Matching a wanted longitudinal speed of sound within a set of crystals of space group R-3m

Among 9 crystals of space group R-3m, a crystal with a longitudinal speed of sound of 6.57 km/s, within 0.10 km/s, is sought. The candidates are calculated individually with MACE-MPA-0 in MACE. The candidates and their mean atomic mass, which is already known, are given below.

<table>
<tr><th>candidate</th><th>mean atomic mass (u)</th></tr>
<tr><td>ScAl2CNO</td><td>23.5</td></tr>
<tr><td>CaLi4HgSn2</td><td>63.2</td></tr>
<tr><td>Nb2BO</td><td>53.2</td></tr>
<tr><td>Ta5Nb</td><td>166.3</td></tr>
<tr><td>ZrGeO4</td><td>38.0</td></tr>
<tr><td>Hf2V3N5</td><td>58.0</td></tr>
<tr><td>MoSiN2</td><td>38.0</td></tr>
<tr><td>Zr2V3Ni</td><td>65.7</td></tr>
<tr><td>V5CN4</td><td>32.3</td></tr>
</table>

Earlier results for crystals of space group R-3m show that those with a higher mean atomic mass mostly have a lower longitudinal speed of sound. This relation guides the choice of the next candidate. For the first candidate, Zr2V3Ni, the longitudinal speed of sound comes out as 5.04 km/s. Being too low, the last result points to a lower mean atomic mass. V5CN4, with 32.3 u, is calculated next and gives 8.12 km/s. A straight line through the last two results puts the target at a mean atomic mass of about 49.1 u. Of the remaining candidates, Nb2BO comes closest (53.2 u), and it gives 6.80 km/s. The straight line through the two most recent results reaches the target near a mean atomic mass of 56.8 u. Hf2V3N5, with 58.0 u, is the closest candidate left. Its result is 6.52 km/s. This crystal therefore meets the requirement, and the search concludes after four runs.